This section determines the biaxial strain in the (001) plane at which HfN (rock salt) attains a maximum zone-centre phonon frequency without LO shift of 513 cm⁻¹, with a tolerance of 1 cm⁻¹. All runs use PBEsol in the unnamed code. The available runs are limited to 0, +1, +2 and +3 %.

Starting at +3 %, we obtain 527 cm⁻¹. With the first run at the edge of the range and its value too high, one side of the range is closed. The next run is at +2 %. Its value is 521 cm⁻¹. A straight line through the last two runs reaches the target at about +0.7 %. The nearest available setting is +1 %, and it gives 513 cm⁻¹. This value is close enough to the target of 513 cm⁻¹. No further run is needed.

The following table gathers the runs just described. Their order is the order of execution.

```
strain (%),"max. phonon at Γ, no LO shift (cm⁻¹)"
3,527
2,521
1,513
```